**Finding the pressure at which YPtSb (half-Heusler) reaches a wanted mean nearest-neighbour distance**

For YPtSb (half-Heusler), we ask which pressure gives a mean nearest-neighbour distance of 2.8371 Å, with a tolerance of 0.0008 Å, and answer it with PBEsol runs in CP2K 2026.2. Runs can be performed at 0, 0.5, 1, 1.5 and 2 GPa, but not at any intermediate setting.

At 0 GPa, the first result is 2.8450 Å. The result so far is too high. Since pressure usually brings the atoms closer together, we move to 1 GPa, which gives 2.8366 Å. That result meets the target of 2.8371 Å within the tolerance, and we stop after two runs. Interpolated between the runs, 2.8371 Å is reached at roughly 0.940 GPa.